The aim is to identify, among 13 crystals with the rutile structure, a crystal whose lattice parameter c is 3.23 Å within 0.03 Å. Calculations with PBEsol in GPAW 26.7.0 are performed on one candidate at a time.

The candidates and their known values of the mean atomic mass are presented in the following table.

```
candidate  mean atomic mass (u)
MgH2                          9
PdF2                         48
MnO2                         29
TaO2                         71
CoF2                         32
NiF2                         32
SnO2                         50
IrO2                         75
TeO2                         53
ZrO2                         41
PtF2                         78
CdCl2                        61
RuO2                         44
```

In crystals with the rutile structure, a higher mean atomic mass has usually been associated with a larger lattice parameter c. This observation, limited to crystals with the rutile structure, guides the order in which candidates are examined.

Starting with NiF2, the calculated lattice parameter c amounts to 3.04 Å.

This result is too low, so a crystal with a higher mean atomic mass is taken next: RuO2, whose mean atomic mass is 44 u. It gives 3.09 Å.

A linear estimate based on the last two calculations gives a mean atomic mass of approximately 78 u. The search continues with PtF2, whose mean atomic mass of 78 u is the nearest available, and obtains 3.73 Å.

The last two results, taken along a straight line, suggest a mean atomic mass near 51 u. Among those not yet calculated, SnO2 comes closest at 50 u. Its result is 3.21 Å.

This crystal is therefore the one sought, and the search concludes.